# Selecting among films that contain thorium by their surface energy

Which of 12 films that contain thorium has a surface energy of 2.039 J/m², within 0.050 J/m²? The surface energy was calculated for one candidate at a time with PBEsol in the unnamed code.

The following table lists the mean nearest-neighbour distance of each candidate, taken from earlier calculations.

| candidate | crystal structure | film | mean nearest-neighbour distance (Å) |
|---|---|---|---|
| ThPt2Si2(100) | P4/nmm | 4.3 Å | 2.5303 |
| ThPb(11-20) | R-3m | 5.2 Å | 3.2986 |
| ThCu2Si2(100) | P4/nmm | 8.2 Å | 2.4896 |
| ThBaTe4(110) | C2/m | 11.4 Å | 3.0605 |
| ThPd(001) | Pnma | 11.6 Å | 2.8732 |
| Th2Al(101) | I4/mcm | 9.0 Å | 3.0283 |
| ThGe2(100) | Cmmm | 4.0 Å | 2.7103 |
| ThRu2B2(001) | Fddd | 7.5 Å | 2.1700 |
| ThCo2Si2(100) | I4/mmm | 4.0 Å | 2.2723 |
| Th3Na(111) | Cu3Au type | 5.7 Å | 3.3166 |
| ThNi2P2(100) | P4/nmm | 4.1 Å | 2.3405 |
| ThBi2(100) | P4/nmm | 9.0 Å | 3.1783 |

Within films that contain thorium, the mean nearest-neighbour distance and the surface energy have mostly moved in opposite directions in earlier results, those with a larger mean nearest-neighbour distance having a lower surface energy. The next candidate is chosen accordingly. The value obtained for ThPb(11-20), the starting candidate, is 1.076 J/m². The value lies below the target. ThPt2Si2(100), whose mean nearest-neighbour distance is smaller at 2.5303 Å, is therefore calculated next and gives 1.648 J/m². The next candidate is ThCo2Si2(100), selected for its smaller mean nearest-neighbour distance of 2.2723 Å, since the previous value was too low. Its result is 2.050 J/m². The value 2.050 J/m² obtained for ThCo2Si2(100) satisfies the target, so no further candidates are calculated.